The mean nearest-neighbour distance of PbS (rock salt) depends on the share of S replaced by Te, and the task is to find the setting at which it equals 3.1157 Å within 0.0100 Å. All calculations use PBEsol in SIESTA 5.4.2. For this question, the available settings are 0, 25, 50, 75 and 100 %. Runs at any setting in between cannot be made.

The search begins at 0 %, where the result is 2.9634 Å. The search began at one of the two extreme settings, and the value obtained there was too low. This leaves only the settings on a single side as options, and 50 % was run next. It gave 3.1195 Å. This is close enough to the target to end the search, which took two runs in total.